## Searching among crystals that contain selenium for a crystal with a set mean nearest-neighbour distance

Using PET-OMAD-S in UPET 0.3.1, I calculate the mean nearest-neighbour distance of 14 crystals that contain selenium one at a time until one reaches 2.3704 Å within 0.0200 Å.

Below, each candidate is listed with its mean atomic mass, which I already have.

| candidate | structure | mean atomic mass (u) |
|---|---|---|
| CdCu2SnSe4 | Aem2 | 84.3 |
| Hg5Se4S | R3m | 135.1 |
| NaNbSe2 | P6_3/mmc | 68.5 |
| SnPb2Se3 | I4/mmm | 128.3 |
| Ba2AuSbSe4 | Pmmm | 113.7 |
| Cd2TeSe | C222 | 107.8 |
| MgPb4Te2Se3 | R3m | 134.5 |
| Ge6SeS5 | P-3m1 | 56.3 |
| Cu3SbSe4 | I-42m | 78.5 |
| Zn3CdSeS3 | Cm | 60.5 |
| CdCu2SiSe4 | I-4 | 72.9 |
| CdSe | P3_121 | 95.7 |
| Mg5ZnSeS5 | P2 | 35.5 |
| Zn6Te2SeS3 | Pmm2 | 68.6 |

The choice follows what earlier results show for crystals that contain selenium, namely that the mean nearest-neighbour distance tends to rise with the mean atomic mass. I start with CdCu2SnSe4, which gives 2.4228 Å. Above the target. A crystal with a lower mean atomic mass comes next, CdCu2SiSe4 with 72.9 u, giving 2.3761 Å. With this crystal the search is complete after two runs.